Using PBEsol in VASP 6.6.1, I calculated the maximum zone-centre phonon frequency without LO shift for one candidate at a time, to find which of 8 crystals that contain lead reaches 460.9 cm⁻¹ within 20.0 cm⁻¹.

As a starting point, here are the volumes per atom of the candidates from earlier calculations.

| candidate | structure | volume per atom (Å³) |
|---|---|---|
| BaCaPb2O6 | P4/mmm | 15.3 |
| BaPbO3 | Imma | 15.8 |
| Ca2PbO4 | Pbam | 13.7 |
| PtPb | P6/mmm | 23.0 |
| Si5Pb | P3m1 | 22.7 |
| Ta2PbBi2O9 | I4/mmm | 13.4 |
| Cd2Pb2TeS3 | R3m | 31.8 |
| Mg3PbSe2S2 | Cmmm | 21.1 |

Earlier results for crystals that contain lead show that those with a larger volume per atom mostly have a lower maximum zone-centre phonon frequency without LO shift. I used this to guide the choice of candidates.

The first calculation, for BaPbO3, gave 592.3 cm⁻¹. The result being too high, the next candidate was Si5Pb, which has a larger volume per atom (22.7 Å³). It gave 468.9 cm⁻¹. The search can stop here, as this crystal matches the target value, 460.9 cm⁻¹.